**Finding the share of P replaced by As that gives In4SbP3 (I-42m) a chosen formation energy**

The question is this. At what share of P replaced by As does the formation energy of In4SbP3 (I-42m) reach -0.2034 eV/atom, within 0.0010 eV/atom? We answer it with MACE-MPA-0 calculations in MACE. Only a fixed set of settings is allowed: 0, 33.3, 66.7 and 100 %.

The first run is at 33.3 %. It gives -0.1847 eV/atom. The result lies above the target, and one run gives no direction. So we also run at 0 %, which gives -0.1821 eV/atom. This is worse, not better. So we switch to the other side, at 100 %. There the value is -0.2032 eV/atom. The result falls within the tolerance. No further runs are needed.

All of these runs are collected in the following table. They appear in the order they were carried out.

| share replaced (%) | formation energy (eV/atom) |
|---|---|
| 33.3 | -0.1847 |
| 0 | -0.1821 |
| 100 | -0.2032 |